Among 10 crystals that contain zirconium, one with a refractive index of 2.308 to within 0.050 was sought. Candidates were calculated one at a time with PBE in the unnamed code.

The minimum direct gap of each candidate, known from earlier calculations, is listed in the following table.

| candidate | structure | minimum direct gap (eV) |
|---|---|---|
| ZrO2 | Pca2_1 | 3.977 |
| BaZrAg2Te4 | Cmm2 | 1.537 |
| ZrSi2N4 | Pm | 2.261 |
| ZrSi4GeN8 | Pm | 2.610 |
| PbZrO3 | P4mm | 2.698 |
| ZrSiO4 | F-43m | 4.893 |
| Zr3Si3N8 | Imm2 | 1.312 |
| Cs2ZrCl6 | Fm-3m | 3.710 |
| Mg2ZrTiS6 | R3 | 1.387 |
| ZrSi2N4 | I-42d | 3.182 |

Since, for crystals that contain zirconium, a larger minimum direct gap has mostly been found together with a lower refractive index, this trend served as a guide for the choice.

Calculation starts with Mg2ZrTiS6, which gives 3.131. As the value is above the target, ZrSi2N4 (I-42d) is chosen next for its larger minimum direct gap of 3.182 eV, and it gives 2.613. Joining the last two results by a straight line gives an estimated minimum direct gap of about 4.239 eV, and ZrO2, with 3.977 eV, is the closest candidate left. Its result is 2.336. This matches 2.308 within the tolerance, and the search ends with this crystal.